Calculations with PBE in the unnamed code are used to find the pressure at which the density of InCuO (Pma2) matches 5.901 g/cm³, with a tolerance of 0.050 g/cm³. Runs were possible at 0, 2, 4 and 6 GPa only, and the discussion below is confined to these settings.

The search begins at 4 GPa, where the result is 6.784 g/cm³. At 2 GPa, the calculation gives 6.531 g/cm³. This setting was selected because the preceding value was too high and because pressure raises the density. Since the direction was correct but the step too small, the search proceeds further, to 0 GPa, where the value is 5.934 g/cm³. As this value is within the tolerance of the target, the search is concluded, having required three runs in total.